We sought the biaxial strain in the (001) plane at which the volume per atom of Cs2AlGaS4 (C2) reaches 31.41 Å³, within 0.10 Å³. The volume per atom was calculated with rev-vdW-DF2 in CP2K. Only -2.4, -1.2, 0, +1.2 and +2.4 % are available as settings for the runs.

The first run, at 0 %, gives 30.83 Å³.

It is known that stretching a crystal usually gives it more volume. The result so far was too low, so the next setting was +1.2 %. This gave 31.44 Å³. This meets the target within the tolerance. The search required two runs.